## Effect of biaxial strain in the (001) plane on the volume per atom of Ti2AlGa (Pmmm), with a target value in view

I search for the biaxial strain in the (001) plane that brings the volume per atom of Ti2AlGa (Pmmm) to 16.010 Å³ ± 0.040 Å³, calculating with PBE in GPAW. Runs are available at -2, -1, 0, +1 and +2 % and at no other settings.

My first run is at +2 %. It gives 16.428 Å³.

The value so far is too high. Since stretching a crystal usually gives it more volume, I moved to 0 %, which gives 16.013 Å³. This result lies within the tolerance of the target, and I stop after two runs.